Target: a volume per atom of 24.22 Å³ for Si2Sn (I-4m2), within 0.04 Å³. The setting to vary is the biaxial strain in the (110) plane. All runs use PBEsol in VASP. The search is limited to -1.6, -0.8, 0, +0.8 and +1.6 %. Runs cannot be made at any other setting.

A first calculation at 0 % gives 24.43 Å³.

The value so far is too high. It is known that stretching a crystal usually gives it more volume. The next setting is therefore −0.8 %. It gives 24.20 Å³.

The target is met. The search ends here, after two runs.